For W (Pm-3n), we search for the strain along [110] under uniaxial stress that brings the mean nearest-neighbour distance to 2.5913 Å, within 0.0006 Å. Each run uses MS1 in VASP 6.6.1. The available runs use -1.5, -1, -0.5 and 0 %, and nothing lies in between.

The search begins at -1.5 %, which gives 2.5785 Å. The current result is too low. Since stretching a crystal usually moves its atoms apart, the next run moves to -0.5 %, which gives 2.5868 Å. A linear estimate gives about +0.04 %. Since 0 % is the nearest available setting, we run it and get 2.5911 Å. This meets the target of 2.5913 Å within the tolerance, after three runs in total.